# Adjusting pressure to reach a target lattice parameter b for CaSn2PbO6 (Pmm2)

At which pressure does the lattice parameter b of CaSn2PbO6 (Pmm2) come to 7.939 Å within 0.020 Å? This was determined from a series of PBEsol calculations performed with GPAW. Runs are available at 0, 3, 6 and 12 GPa and at no other settings.

At 0 GPa, the calculated value is 8.082 Å. Because pressure usually shortens the lattice parameters, a result that is too high points towards 6 GPa. The calculation at that setting gives 7.987 Å. The change is in the correct direction but too small. A run at 12 GPa, further along, gives 7.906 Å. The search ends without a setting inside the tolerance. The results for 6 GPa and 12 GPa, which are neighbours in the list of available settings, bracket the target of 7.939 Å. The nearer result is that for 12 GPa, namely 7.906 Å, and a straight line between the two would meet the target at about 9.6 GPa.